Question: at which strain along [010] under uniaxial stress does WMoSi3Ge (Amm2) reach a volume per atom of 14.06 Å³, to within 0.01 Å³? The answer comes from CHGNet 0.3.0 calculations run in the chgnet package. Keep in mind that results exist only at -2.25, -1.5, -0.75 and 0 %.

We start at 0 %, which gives 14.11 Å³.
So far the result is too high. We know that stretching a crystal usually gives it more volume, so the search moves to −1.5 %. That run gives 14.05 Å³.
This lands within the tolerance around the target of 14.06 Å³, so no further runs are needed.